## Uniaxial strain along x needed for a given pressure in MoSi2 (I4/mmm)

Search over uniaxial strain along x for MoSi2 (I4/mmm). Target pressure: -9 GPa ± 1 GPa. Method PBE, program unnamed. The grid of settings is fixed at -4.31, +0.47, +1.91 and +5.48 %, so every run has to use one of these.

First run at +1.91 % gives -4 GPa.

Current result: too high. Because stretching a crystal lowers the pressure in it, +5.48 % is the setting to try next. The run gives -9 GPa. That meets the target of -9 GPa within tolerance. Search closed after two runs.